The task is to find the pressure at which WSeS (P-6m2) has a lattice parameter a of 3.207 Å, to within 0.002 Å. The lattice parameter a is calculated with r2SCAN+rVV10+SOC in the unnamed code. We are restricted to runs at 0, 1.5, 3 and 4.5 GPa.

The first run, at 4.5 GPa, gives 3.195 Å. It is known that pressure usually shortens the lattice parameters. Since the value so far is too low, this points the search toward 1.5 GPa, and that setting gives 3.219 Å. A linear estimate based on the last two runs gives about 3.0 GPa. Running at the nearest setting, 3 GPa, yields 3.206 Å. This is within the tolerance of the target, so the search ends here.